# Strain along [100] under uniaxial stress needed for a given effective electron mass in TiGeO4 (Pmmm)

This search varies the strain along [100] under uniaxial stress for TiGeO4 (Pmmm). The target is an effective electron mass of 0.432 mₑ, give or take 0.004 mₑ. The calculations use WC in FLEUR. The geometries used here were relaxed with PBE first. Calculations can be done for -2, -1, 0, +1 and +2 % and for no other setting.

A run at -1 % comes first. It gives 0.478 mₑ. The value is too high. With one point the direction is unclear. At -2 %, the second run gives 0.500 mₑ. Drawing a straight line through the last two results gives about +1.1 %. The nearest setting we can use is +1 %. There the value is 0.432 mₑ. The result lies within the tolerance. No further runs are needed.